## Search over biaxial strain in the (001) plane for a target minimum direct gap in CsCdCl3 (cubic perovskite)

Using GPAW with PBEsol+D3, we look for the biaxial strain in the (001) plane at which the minimum direct gap of CsCdCl3 (cubic perovskite) comes to 2.13 eV, to within 0.02 eV. Sampling is restricted to 0, +1.5, +3 and +4.5 %, with nothing in between.

A first calculation at 0 % returns 2.33 eV. With the first run at a limit of the range and its value too high, the remaining choices all lie on one side. The run at +1.5 % yields 2.25 eV. Still short of the target, so the search continues to +4.5 %: 2.08 eV. From the last two results, a straight line suggests roughly +3.6 %. The nearest choice is +3 %, which gives 2.16 eV. Between +3 % and +4.5 % lies the target, 2.13 eV, but neither of these neighbouring settings comes within the tolerance. +3 % gives the closest result, 2.16 eV. Interpolating linearly between the two results gives an estimate of about +3.6 %.

Each run named in the text is listed here, earliest first.

```
strain (%)  minimum direct gap (eV)
0                              2.33
1.5                            2.25
4.5                            2.08
3                              2.16
```